## Screening crystals of space group P-6m2 for a target maximum zone-centre phonon frequency without LO shift

Which of 10 crystals of space group P-6m2 has a maximum zone-centre phonon frequency without LO shift of 435.40 cm⁻¹, to within 20.00 cm⁻¹? We calculate the maximum zone-centre phonon frequency without LO shift with PBEsol in GPAW, one candidate at a time. The volume per atom of each candidate is known from earlier calculations and is listed below.

```
candidate  volume per atom (Å³)
CuAgBi2O4                  17.6
Al2CuPt                    14.3
Ga3InC3                    14.3
In3Br2Cl                   32.1
LuScAl2O6                  11.8
TiMoSi2                    14.6
Al2CuSiN4                  10.0
Na2AlBC2                   12.5
InSbS2                     25.0
Ca2SeS                     29.3
```

Earlier results for crystals of space group P-6m2 show that those with a larger volume per atom mostly have a lower maximum zone-centre phonon frequency without LO shift. We use this to guide the choice.

First we calculate Al2CuSiN4 and find 705.15 cm⁻¹. The result is above the target. We therefore try TiMoSi2, with a larger volume per atom of 14.6 Å³, and obtain 426.68 cm⁻¹. This crystal meets the requirement, which completes the search.